Search for a target band gap among crystals of space group R3

This section searches 9 crystals of space group R3 for a band gap of 0.80 eV, with a tolerance of 0.10 eV. The band gap of each candidate is computed in turn with VASP at the optB86b-vdW level. Structural relaxation had been carried out beforehand with PBE. The table lists the mean atomic mass of the candidates, which is already available.

```
candidate	mean atomic mass (u)
HfZn2GeO6	47.8
AlIn3O6	46.7
Li2TaNbS6	48.0
Li2HfWO6	47.2
Li2HfWSe6	85.0
LaSc2GaO6	39.5
Li2HfWS6	56.9
MnBiO3	62.4
Pd4SeS7	60.8
```

Among crystals of space group R3, a higher mean atomic mass has mostly gone together with a smaller band gap in earlier results, and the choice was made accordingly.

1. For the first candidate, AlIn3O6, the result is 1.63 eV.
2. Since the value is too high, the next candidate should have a higher mean atomic mass. Li2HfWS6 (56.9 u) is chosen and gives 0.68 eV.
3. The value is below the target, and Li2TaNbS6, with a lower mean atomic mass of 48.0 u, is tried next. It gives 0.84 eV.

This is the crystal being searched for, and the search ends after three runs.